Aim: find the biaxial strain in the (111) plane at which GaP (zinc blende) has an electronic permittivity of 10.53, within 0.01, using PBEsol in Quantum ESPRESSO 7.5. Runs are possible only at -3, -2, -1 and 0 %.

A first run at −3 % yields 10.43. The opening run took the outermost setting and fell short of the target. This leaves a single direction open. Moving to −2 % gives 10.46. The linear estimate from the last two runs is about +0.3 %, so the next run is at 0 %, the nearest setting: 10.64. From the last two runs, a straight line points to about −1.2 %. Running at the nearest setting, −1 %, gives 10.53. With 10.53 at −1 %, the target is reached after four runs.

Below are all runs from this page, in the order they were made.

\begin{tabular}{lr}
\hline
strain (\%) & electronic relative permittivity \\
\hline
-3 & 10.43 \\
-2 & 10.46 \\
0 & 10.64 \\
-1 & 10.53 \\
\hline
\end{tabular}